Using PBE in SIESTA 5.4.2, I search for the pressure that gives ZnS (zinc blende) a minimum direct gap of 2.6 eV, with a tolerance of 0.1 eV. Only the following settings can be used for a run: 0, 1.5, 3 and 6 GPa.

I start at 0 GPa, which gives 2.2 eV. Because the first run, at the end of the range, gave a value that was too low, I could only move in one direction. I chose 1.5 GPa and obtained 2.3 eV. The straight line through the last two results crosses the target at about 6.0 GPa. At the nearest setting, 6 GPa, I get 2.6 eV. With that, the target is met and no further runs are needed.